With PET-OMAD-S+D3(BJ) in UPET 0.3.1, the shear modulus of 8 crystals that contain magnesium is calculated in turn to find one within 2.00 GPa of 8.74 GPa. For each candidate, the mean nearest-neighbour distance is known from earlier calculations:

| candidate | mean nearest-neighbour distance (Å) |
|---|---|
| Mg4Si3SnN8 (P3m1) | 1.82 |
| Mg4AsBr5 (P-62m) | 2.59 |
| Mg3Zn3Al4N8 (C2) | 1.93 |
| MgCdPI (P3m1) | 2.54 |
| Mg3Te2S (P3m1) | 2.58 |
| MgZnW2O8 (P2) | 1.87 |
| Mg6TeSe3S2 (P3m1) | 2.50 |
| MgCdHgS3 (P3m1) | 2.46 |

The choice is guided by earlier results for crystals that contain magnesium: where the mean nearest-neighbour distance is larger, values of shear modulus are mostly lower.

The first result, for Mg3Te2S, is 11.75 GPa. The value is too high, so Mg4AsBr5 is tried next for its larger mean nearest-neighbour distance of 2.59 Å. It gives 7.89 GPa. The search therefore ends here with the crystal sought.